Which of 9 crystals of four elements has an effective electron mass of 0.104 mₑ, within 0.020 mₑ? The effective electron mass is calculated with PBE in VASP for one candidate at a time. Structural relaxation preceded these calculations and was done with PBEsol.

Values of the minimum direct gap for all candidates are available from earlier calculations and appear below.

```
candidate    structure  minimum direct gap (eV)
Ga3In3WO12          R3                     2.45
ScIn2Cu3O6        C2/m                     1.46
Y2ScInN4            Cm                     1.35
Sc2AlIn2N5          Cm                     1.94
MgCd4Te2Se3        R3m                     0.41
La2LuScO6           Pm                     3.70
LiIn2CuTe4         I-4                     0.72
Mg2SiGeN4           Pc                     3.69
Ba2TiPbO6         Amm2                     1.35
```

Among crystals of four elements, a larger minimum direct gap has mostly gone with a larger effective electron mass in earlier results, and this guides the search.

The first candidate is ScIn2Cu3O6, and its effective electron mass comes out as 0.586 mₑ.

Since the result is too high, the next candidate has a smaller minimum direct gap. This is LiIn2CuTe4, at 0.72 eV, and it gives 0.092 mₑ.

Since this is within the tolerance of the target value, this crystal is the one that was looked for, found after two runs.